Tuning Pd (fcc) to a chosen phonon-limited resistivity at 300 K by varying the pressure

We want to find the pressure that brings the phonon-limited resistivity at 300 K of Pd (fcc) to 7.91 μΩ cm, give or take 0.10 μΩ cm, using r2SCAN in the unnamed plane-wave code. Runs can be done at 0, 5, 10, 15 and 20 GPa, but not at any setting in between or beyond.

At 20 GPa, the first result is 6.69 μΩ cm. The value from the first run, taken at one end of the settings, is too low. Settings on one side are all that is left to try. Next comes 10 GPa, giving 7.85 μΩ cm. That meets the target of 7.91 μΩ cm. The search is complete after two runs.